**Finding a given density among crystals of space group I-42m that contain oxygen**

The task is to find, among 10 crystals of space group I-42m that contain oxygen, one with a density of 5.839 g/cm³, within 0.060 g/cm³. Candidates are calculated one by one with PBE in SIESTA.

The table lists the mean atomic mass of each candidate, which is already known:

```
candidate,mean atomic mass (u)
RbScTa2O6,58.8
ZrTi3O8,30.2
BaZr2SnO6,53.4
Zr3GeO8,39.5
KLaSn2O6,51.1
ZrSn3O8,47.9
LiLaSn2O6,47.9
NaLaSn2O6,49.5
Cu2GeO4,37.7
BaSrZr2O6,50.3
```

The choice is guided by earlier results. For crystals of space group I-42m that contain oxygen, a higher mean atomic mass mostly means a higher density. For the first candidate, KLaSn2O6, the density is 6.094 g/cm³. Too high. Next comes ZrSn3O8, whose mean atomic mass is lower at 47.9 u. Its result is 6.654 g/cm³. ZrSn3O8 does not follow the rule of thumb. Its result lies further from the target. The mean atomic mass is clearly not the only factor, and the search goes on. Since the result is too high, the next choice is Zr3GeO8, with a lower mean atomic mass of 39.5 u. The calculation gives 5.812 g/cm³. This crystal meets the target. No further candidates are needed.